## Searching crystals of four elements for a wanted band gap

Which crystal should we pick? The candidates are 10 crystals of four elements. The goal is a band gap of 1.107 eV, within 0.200 eV. We compute the band gap of each candidate separately, with PBEsol+D3(BJ) in VASP 6.6.1. All structures had already been relaxed with r2SCAN. The calculations here used those structures. Below is the known mean atomic mass of each candidate.

| candidate | structure | mean atomic mass (u) |
|---|---|---|
| Zn2CdSeS2 | I-4m2 | 64 |
| Si2Ge2SnC | P3m1 | 55 |
| Zn2SiGeAs4 | I-4 | 66 |
| Zn2BeSe2S | P3m1 | 55 |
| Rb2KAsF6 | Fm-3m | 40 |
| Al2Ga2SbN3 | Amm2 | 45 |
| Ga2InBi2P | P3m1 | 117 |
| SiGeSn2O8 | P1 | 39 |
| K2BrClO6 | R3m | 29 |
| CsKTl2O2 | P-1 | 102 |

Among crystals of four elements, a higher mean atomic mass mostly goes with a smaller band gap. This guides our choice.

We start with K2BrClO6. The result is 4.392 eV. Too high, so the next pick has a higher mean atomic mass. That is Zn2SiGeAs4, at 66 u, and it comes out at 0.604 eV. From a straight line through the last two results, we expect the target near a mean atomic mass of 61 u. Among those left, Zn2CdSeS2 is nearest, with 64 u. There we get 1.192 eV. This crystal is the one we were looking for.